Question: at which biaxial strain in the (0001) plane does the volume per atom of CrF3 (R-3c) reach 12.18 Å³, within 0.03 Å³? We answer it with calculations using PBEsol in Quantum ESPRESSO 7.5. The available settings are 0, +1.2, +2.4 and +3.6 %. There are no runs at any other setting.

First run, at 0 %: 11.60 Å³. The value so far is too low. Since stretching a crystal usually gives it more volume, the next setting to try is +2.4 %, on the side that this points to. It gives 11.98 Å³. A straight line through the last two runs reaches the target at about +3.7 %. The nearest available setting is +3.6 %, which gives 12.17 Å³. This lies within the tolerance of the target, and the search is done.